Using LDA in CP2K, I searched 10 crystals of space group Cm for a band gap of 0.54 eV, within 0.04 eV, one calculation at a time. The table below lists the formation energy for every candidate, taken from earlier calculations.

| candidate | formation energy (eV/atom) |
|---|---|
| Mg2CdHg2Te3S2 | −0.557 |
| Bi4Te3Se3 | −0.185 |
| Ga5BP6 | −0.361 |
| Al3B3AsN5 | −0.768 |
| HgCdSe2 | −0.358 |
| ScAlIn2O6 | −2.585 |
| Al7As2P3N2 | −0.713 |
| Si3Ge6SnPb2 | 0.140 |
| Ga4Te3Se3 | −0.248 |
| Zn2GaIn3O8 | −1.792 |

In earlier results for crystals of space group Cm, a higher formation energy is mostly paired with a smaller band gap. I used that pattern to decide which candidate to try.

I began with Ga4Te3Se3 and got 0.00 eV.

Falling short of the target, I turned to a crystal with a lower formation energy, Al7As2P3N2 at −0.713 eV/atom. It gives 0.86 eV.

A linear estimate points to a formation energy of roughly −0.540 eV/atom. Among the remaining crystals, Mg2CdHg2Te3S2 is closest at −0.557 eV/atom, and its result is 0.28 eV.

After three runs, the search ends without a match. Going by the results so far and the rule I used to steer the search, the crystal I was after should have a formation energy between −0.713 eV/atom and −0.557 eV/atom. Yet none of the candidates I had not tried falls in that range. The closest I came was Mg2CdHg2Te3S2, at 0.28 eV.